**Using biaxial strain in the (010) plane to steer Si11Ge5 (Pm) toward a chosen density**

We look for the biaxial strain in the (010) plane that brings the density of Si11Ge5 (Pm) to 3.258 g/cm³, within 0.009 g/cm³, calculating each setting with Tersoff in LAMMPS 22 Jul 2025. The settings available for the runs are -2, -1, 0, +1 and +2 %, and no others.

The first run, at 0 %, gives 3.354 g/cm³. Our value is too high, and stretching a crystal usually lowers its density. The search therefore moves to +2 %, where we get 3.263 g/cm³. This meets the target of 3.258 g/cm³ within the tolerance. The search is complete.